The task is to find, among 10 films that contain selenium, a crystal whose ionisation energy is 5.50 eV, within 0.04 eV. Each candidate is calculated in turn with PBE as implemented in Quantum ESPRESSO 7.5. The table below lists the mean nearest-neighbour distance of the candidates, as obtained in earlier calculations.

```
candidate,crystal structure,film,mean nearest-neighbour distance (Å)
LaSbSe2O(100),P4/nmm,8.1 Å,2.4831
AlInCu2Se4(11-20),P-3m1,9.9 Å,2.4113
Zn5TeSe4(100),I-4m2,8.3 Å,2.4541
ZnHg2Se2S(010),Cm,8.5 Å,2.4361
Zn4TeSe2S(11-20),P3m1,6.1 Å,2.4072
Pb2TeSe(11-20),R-3m,4.5 Å,2.9114
Cd4Te3Se(010),Cm,6.9 Å,2.7398
NaBiSeS(100),Pmn2_1,6.3 Å,2.7303
Zn5TeSe2S2(100),I-4m2,4.0 Å,2.3569
SrAgSeF(100),P4/nmm,10.5 Å,2.5575
```

The choice of the next candidate follows a tendency seen in earlier results for films that contain selenium, where a larger mean nearest-neighbour distance mostly goes with a lower ionisation energy.

We start with SrAgSeF(100), which gives 3.79 eV. The result lies below the target. Moving to a smaller mean nearest-neighbour distance, we calculate Zn4TeSe2S(11-20) (mean nearest-neighbour distance 2.4072 Å) and find 5.71 eV. A linear estimate from the last two results places the target near a mean nearest-neighbour distance of 2.4236 Å. The closest remaining candidate is AlInCu2Se4(11-20) (2.4113 Å), which yields 5.48 eV. For AlInCu2Se4(11-20) we obtain 5.48 eV, which meets the target after three runs.